Using CP2K with PBE, a series of runs for WMoN2 (P-6m2) was made to locate the biaxial strain in the (0001) plane that gives a volume per atom of 9.95 Å³ to within 0.03 Å³. Runs are restricted to -2, -1, 0, +1 and +2 %.

At 0 %, the initial value is 10.24 Å³.
Given that stretching a crystal usually gives it more volume, and that the value so far is too high, the next setting is -1 %. It gives 10.10 Å³.
The linear estimate based on the last two runs is about -2.1 %. Running at the nearest available setting, -2 %, yields 9.97 Å³.
That is close enough to 9.95 Å³, and the search concludes after three runs.